Target: an effective hole mass of 2.40 mₑ, within 0.09 mₑ. Candidates: 13 crystals of space group R3m. Method: r2SCAN in GPAW 26.7.0, one candidate per run.

The table lists the band gap of every candidate, taken from earlier calculations.

```
candidate   band gap (eV)
AlGa3P3N              0.4
LiAlSe2               1.3
NbAu3Te3Se            1.1
NbAg3Te3Se            1.2
CsKGe2I6              1.2
KClO3                 5.4
NaCNO                 5.0
Tl3BiSe3              1.2
AgCNO                 2.2
YVNi2Sn2              0.4
NbCu3Te3Se            1.1
AlBAsN                0.6
Zn3CdTe3Se            1.4
```

Among crystals of space group R3m, a larger band gap has mostly gone with a larger effective hole mass in earlier results. The search uses this as a guide.

The search starts with NbAg3Te3Se, which gives 0.46 mₑ.

This is too low, so the next candidate has a larger band gap: NaCNO, with 5.0 eV. It gives 2.38 mₑ.

The crystal meets the criterion, so no further candidate is needed. Total: two runs.